We calculate the elastic constant C44 of 10 crystals of space group P3m1 that contain antimony with PBE in CP2K, one candidate at a time, until one comes within 0.60 GPa of 22.52 GPa. Each candidate's mean nearest-neighbour distance is known from previous calculations and is listed below.

```
candidate,mean nearest-neighbour distance (Å)
AlGa2Sb3,2.70
GaIn2Sb3,2.79
InBSbP,2.22
Al2SbAs,2.55
InAlSb2,2.76
AlGaSbAs,2.55
InSbAsN,2.38
Al2GaSbP2,2.44
Al2InSb3,2.72
B3BiSbAs,2.20
```

Earlier results for crystals of space group P3m1 that contain antimony show that those with a larger mean nearest-neighbour distance mostly have a lower elastic constant C44. This guides which candidate to try next. For Al2GaSbP2, the first candidate, we get 34.81 GPa. The result is above the target. Next is Al2SbAs, whose mean nearest-neighbour distance is larger at 2.55 Å, and it comes out at 27.18 GPa. That is too high, so we move to a crystal with a larger mean nearest-neighbour distance: AlGa2Sb3, at 2.70 Å. It gives 25.60 GPa. We need to come down, so we try InAlSb2, whose mean nearest-neighbour distance of 2.76 Å is larger. The calculation gives 19.18 GPa. Drawing a straight line through the two latest results, we expect the target near a mean nearest-neighbour distance of 2.73 Å. The closest remaining candidate is Al2InSb3 (2.72 Å), which gives 22.81 GPa. This is the crystal we were looking for, and the search ends here.